The strain normal to the plane of AlN (wurtzite) depends on the biaxial strain in the (0001) plane. Which biaxial strain in the (0001) plane gives 1.4 %, within 0.2 %? MEAM calculations in LAMMPS are used to find out. Runs are available only at -1.5, -0.75, +0.75 and +1.5 %.

First run: +1.5 %, giving −1.6 %. Current value: too low. It is known that a crystal that is stretched in a plane usually gets thinner across it. That points to +0.75 %, which gives −0.7 %. By a straight line through the last two results, the target lies near −1.00 %. So the next run is at −0.75 %. It gives 0.7 %. A straight line through the two latest runs meets the target at about −1.50 %. At −1.5 %, the nearest setting, the run gives 1.5 %. That is close enough to 1.4 %. Search done after four runs.